Finding the pressure that gives Ba3ZrSn2O9 (P4/mmm) the wanted change in volume per atom

We looked for the pressure at which the change in volume per atom of Ba3ZrSn2O9 (P4/mmm) comes to -3.388 %, give or take 0.200 %. All runs were done with rigid-ion Morse in LAMMPS. The available runs cover 2, 4, 6 and 8 GPa, and nothing in between or beyond.

A first calculation at 8 GPa comes out at -4.315 %.

At the end of the range, the first run gave a value that is too low. That leaves settings on one side only. Next is 4 GPa, which gives -2.296 %.

From the last two runs, a linear estimate gives roughly 6.2 GPa. The next run is at 6 GPa, the nearest available, and gives -3.336 %.

That result is within the tolerance, which ends the search.